Question: at which biaxial strain in the plane normal to [001] does the volume per atom of AlAs (zinc blende) reach 23.16 Å³, within 0.08 Å³? We answer it with calculations using PBEsol in the unnamed code. The available settings are -4.9, -0.51, 0 and +1.66 %. There are no runs at any other setting.

The first calculation, at 0 %, yields 22.84 Å³. The value so far is too low. Since stretching a crystal usually gives it more volume, the next setting to try is +1.66 %, on the side that this points to. It gives 23.20 Å³. That meets the target of 23.16 Å³ within the tolerance, which ends the search.